Calculations with LDA in VASP are made for one candidate at a time to find which of 11 crystals that contain germanium has an effective hole mass of 1.65 mₑ to within 0.10 mₑ.

The band gap of each candidate is known from earlier calculations and is listed below.

```
candidate              band gap (eV)
TaAlGe2O6 (Fm-3m)              1.995
Hf4TiSi2GeO16 (P-4m2)          4.157
GaInGeO4 (R3m)                 0.764
ZnGe2SnO7 (C2)                 2.067
Ge5Te4S (Cm)                   0.398
SiGe (R-3m)                    0.320
Zn4Si3GeAs8 (P-4)              0.709
CsGe3P3 (Pmc2_1)               0.637
HfGe2SnO8 (P-1)                2.208
GeC (R3m)                      1.946
ZrHf2Ge3O9 (P4/mmm)            1.408
```

For crystals that contain germanium, earlier results link a larger band gap to a mostly larger effective hole mass. The next candidate is chosen on that basis.

The first candidate is Zn4Si3GeAs8. Its effective hole mass comes out as 0.13 mₑ. Since the result is below target, ZnGe2SnO7 is chosen for its larger band gap of 2.067 eV. It gives 2.40 mₑ. By a linear estimate the target corresponds to a band gap of about 1.618 eV. The nearest remaining candidate, ZrHf2Ge3O9 (1.408 eV), gives 1.61 mₑ. That matches the target of 1.65 mₑ, so this crystal is the one sought. The search is complete after three runs.